## Share of N replaced by S as a control parameter for the lattice parameter a of HfN (rock salt)

For HfN (rock salt), the share of N replaced by S is sought at which the lattice parameter a comes to 4.5926 Å, with a tolerance of 0.0050 Å. Each run is a PBE calculation in the unnamed code. Calculations are available only at 0, 3.7, 6.25 and 12.5 %.

The initial run is made at 12.5 % and gives 4.6406 Å. A value that is too high at the extreme setting of the range leaves only one direction open. The search continued with 3.7 % and obtained 4.5735 Å.

A linear estimate from the last two runs places the target near 6.2 %. The closest setting that can be used is 6.25 %, and it yields 4.5942 Å. This lies within the tolerance, and the search ends after three runs.